We look for the pressure at which the median optical transition energy of Sc2Ge2O7 (C2/m) reaches 9.41 eV, within 0.03 eV, using r2SCAN in VASP. Only the settings 0, 3, 6, 9 and 12 GPa are available for runs.

First, at 0 GPa: 9.23 eV. Since the opening run used a limiting setting and its value was too low, only one side is left to try. Running 6 GPa next gives 9.56 eV. Linearly, the last two runs point to about 3.3 GPa. Running at 3 GPa, the nearest available, yields 9.40 eV. After three runs, 3 GPa gives 9.40 eV, which meets the target of 9.41 eV.

The following table gives each run in turn, from first to last.

```
pressure (GPa)  median optical transition energy (eV)
0                                                9.23
6                                                9.56
3                                                9.40
```